Finding the share of Te replaced by Se at which TiWTe4 (single layer) reaches a target lattice parameter a

The task is to bring the lattice parameter a of TiWTe4 (single layer) to 3.5545 Å, within 0.0080 Å, by changing the share of Te replaced by Se. Each run is a MACE-MPA-0 calculation in MACE. We can only run the calculation at 0, 25, 50, 75 and 100 %. No other settings are available.

The first run, at 100 %, gives 3.4105 Å. The first run used the setting at one end of the range, and its result was too low. Only settings on one side remain. The next run uses 75 % and gives 3.4600 Å. We draw a straight line through the last two results. It meets the target near 27 %. We run at 25 %, the closest setting, and get 3.5364 Å. The last step went the right way, but not far enough. So we go on to 0 %. It gives 3.5741 Å. We end with the pair 0 % and 25 %. They are neighbours, and their results lie on either side of 3.5545 Å. Neither is within the tolerance. The closer one is 25 %, at 3.5364 Å. Along a straight line between the two results, the target would be reached at about 13 %.

The next table gives every run from this text, from first to last.

```
share replaced (%)   a (Å)
100                 3.4105
75                  3.4600
25                  3.5364
0                   3.5741
```